### Maximum zone-centre phonon frequency without LO shift among crystals that contain germanium

The question here is which of 10 crystals that contain germanium reaches a maximum zone-centre phonon frequency without LO shift of 291.9 cm⁻¹, give or take 20.0 cm⁻¹. We calculated the maximum zone-centre phonon frequency without LO shift one candidate at a time, using PBE in GPAW. Earlier calculations give us the mean nearest-neighbour distance of each candidate, listed in the following table.

```
candidate,structure,mean nearest-neighbour distance (Å)
FeCoSiGe,P4mm,2.4318
Ge3Sn,P3m1,2.5653
Sc2GeSe4,I-4m2,2.6883
SiGe5,P3m1,2.4604
NiRuGe2,Pmn2_1,2.4239
NbGeAsO6,P312,1.9472
Ge5C,P-62m,2.1173
GeSnPb2,P3m1,2.8269
Mg2GeO4,P-3m1,1.8794
Ni2RuGe,Heusler,2.5324
```

Earlier results for crystals that contain germanium show that those with a larger mean nearest-neighbour distance mostly have a lower maximum zone-centre phonon frequency without LO shift. We used this to guide which candidate to try. The first candidate is Ge3Sn, and its maximum zone-centre phonon frequency without LO shift comes out as 256.8 cm⁻¹. This is lower than we want, so we went to Ni2RuGe, whose mean nearest-neighbour distance of 2.5324 Å is smaller. We get 187.3 cm⁻¹. The result for Ni2RuGe is further from the target than before, which the rule of thumb did not predict. The mean nearest-neighbour distance is only part of the story, and the search goes on. As the value is below the target, NiRuGe2 is chosen next for its smaller mean nearest-neighbour distance of 2.4239 Å. It yields 294.6 cm⁻¹. So this is the crystal we were looking for.